## TiAl2 (Cmmm): finding the strain along [010] under uniaxial stress that gives the wanted minimum optical phonon frequency

The minimum optical phonon frequency of TiAl2 (Cmmm) should come to 206.07 cm⁻¹ (tolerance 0.50 cm⁻¹). The strain along [010] under uniaxial stress is varied, and each setting is calculated with PBE in the unnamed plane-wave code. We can set up runs at -1, 0, +1 and +2 % and at no other setting.

The first setting tried is 0 %, which gives 213.00 cm⁻¹.

Too high so far, and one run does not show which way to go. A second run at +2 % gives 206.14 cm⁻¹.

That is within the tolerance of the target, so the search stops here.